## Finding a crystal with a wanted formation energy among crystals of space group C2/m

Which of 12 crystals of space group C2/m has a formation energy of -1.07 eV/atom, within 0.10 eV/atom? We calculate the formation energy for one candidate at a time with PBE in GPAW.

The table gives the known mean atomic mass of each candidate.

```
candidate   mean atomic mass (u)
Mg5Zn2O7                      26
MgCu2SnSe4                    73
La2AlFeO6                     46
Cs4LiAgBi2                   133
Ti3Ta2NbC6                    56
BaSb2                        127
MnPtS2                        79
Zn2CdSnO4                     53
MoP2                          53
Ti4TaAlGa4                    68
TaAlO4                        45
Sc3AlIn2N6                    40
```

Earlier results for crystals of space group C2/m link the two properties: a higher mean atomic mass usually means a higher formation energy. We use this to choose.

Starting with Ti3Ta2NbC6, we obtain -0.81 eV/atom. The value is too high. Next comes La2AlFeO6, whose mean atomic mass is lower, at 46 u. It gives -2.78 eV/atom. This lies below the target. We move to a higher mean atomic mass and pick Zn2CdSnO4 (53 u). It gives -1.03 eV/atom. The target was -1.07 eV/atom, and this crystal meets it. We stop after three runs.